# FeNi3 (Cu3Au type) with the biaxial strain in the (001) plane varied to match a required mean nearest-neighbour distance

Task: find the biaxial strain in the (001) plane that gave FeNi3 (Cu3Au type) a mean nearest-neighbour distance of 2.51 Å, to within 0.01 Å. The calculations were done with MEAM in LAMMPS. Runs could be carried out only at -4.5, -3, -1.5 and 0 %, so the search was restricted to these settings.

The first run, at -4.5 %, gave 2.40 Å. The result so far was too low. Since stretching a crystal usually moves its atoms apart, the next run used -3 %, which gave 2.44 Å.

From the last two runs, a linear estimate put the target at about -0.4 %. The nearest setting we could use was 0 %. It gave 2.51 Å. With the result inside the tolerance around the target of 2.51 Å, the search finished after three runs.